# Crystals of space group P1 with a desired effective electron mass

Among 8 crystals of space group P1, we seek one with an effective electron mass of 0.275 mₑ ± 0.010 mₑ, computing candidates in turn with PBEsol using VASP 6.6.1. Previously calculated band gaps of the candidates are given below.

```json
[
  {"candidate": "Na4ZrSnSe6", "band gap (eV)": 0.6},
  {"candidate": "Cd2GeSnAsP3", "band gap (eV)": 0.3},
  {"candidate": "Al4GaInN6", "band gap (eV)": 2.6},
  {"candidate": "In2CdSeS3", "band gap (eV)": 1.2},
  {"candidate": "Zn2Cd3HgTe6", "band gap (eV)": 0.5},
  {"candidate": "Al4Cu4Te3SeS4", "band gap (eV)": 1.1},
  {"candidate": "Sc3Ga4InN8", "band gap (eV)": 2.1},
  {"candidate": "Li4Ge3SnN4O4", "band gap (eV)": 2.7}
]
```

For crystals of space group P1, earlier results link a larger band gap mostly to a larger effective electron mass. This guides the selection.

We start with Na4ZrSnSe6, whose effective electron mass comes out as 0.319 mₑ.

Too high. A smaller band gap is needed, so Cd2GeSnAsP3 (band gap 0.3 eV) is calculated, giving 0.036 mₑ.

Joining the last two results by a straight line gives a band gap of about 0.6 eV for the target. Zn2Cd3HgTe6, with 0.5 eV, is nearest and gives 0.044 mₑ.

The search ends without a match. The results so far and the guiding rule place the wanted band gap between 0.5 eV and 0.6 eV, but no untried candidate falls in this interval. The closest result is that of Na4ZrSnSe6, at 0.319 mₑ.